### Finding the biaxial strain in the (001) plane at which YCuSO (Pmm2) reaches a target minimum optical phonon frequency

The minimum optical phonon frequency of YCuSO (Pmm2) should come to 83 cm⁻¹, within 1 cm⁻¹. Calculations in VASP 6.6.1 with PBEsol show at which biaxial strain in the (001) plane this happens. Runs are possible only at 0, +0.8, +1.6 and +2.4 %.

At 0 %, the first result is 80 cm⁻¹.

The opening run takes an extreme setting. Its value comes out too low, so only the settings on one side stay in play. Next is +0.8 %, which gives 83 cm⁻¹. That is within the tolerance. The search ends after two runs.